The share of As replaced by Sb at which the film height of As4P3I3 (single layer) reaches 6.207 Å, within 0.010 Å, is determined from calculations with PBE in VASP 6.6.1. The settings accessible to the calculations are restricted to 0, 25, 50, 75 and 100 %.

At 100 %, a value of 6.489 Å is obtained. Since the value at the extreme setting used first was too high, the search was continued on the only remaining side, with 50 %. A value of 6.245 Å was obtained. The previous step went in the right direction but not far enough. The next calculation is therefore performed further on, at 25 %, and gives 6.210 Å. This result meets the target within the tolerance. The search was accordingly concluded, three runs having been made in all.